# The band gap across crystals of space group P3m1 and the crystal closest to a target

We search 11 crystals of space group P3m1 for a band gap of 0.38 eV, within 0.08 eV, calculating one candidate after another with RPBE in GPAW 26.7.0. We used structures already relaxed with PBEsol and did not relax them again. This table gives the known mean atomic mass for every candidate.

```
candidate  mean atomic mass (u)
Si2GeSn                   61.88
Si15Ge                    30.87
ScGaP2                    44.16
TaSiSnC                   84.94
Ga3AsPN                   54.85
TaSiC2                    58.26
ScGaSb2                   89.55
InCuAgPd                  98.16
Al8AsP7                   31.72
AlIn2N3                   49.77
ScGaN2                    35.67
```

For crystals of space group P3m1, earlier results point to a pattern: when the mean atomic mass is higher, the band gap is mostly smaller. We choose candidates with that in mind.

We start with Si2GeSn: 0.00 eV. Since that is too low, we choose AlIn2N3, with a lower mean atomic mass of 49.77 u, and obtain 0.38 eV. That is close enough to 0.38 eV. This crystal is the answer, and the search took two runs.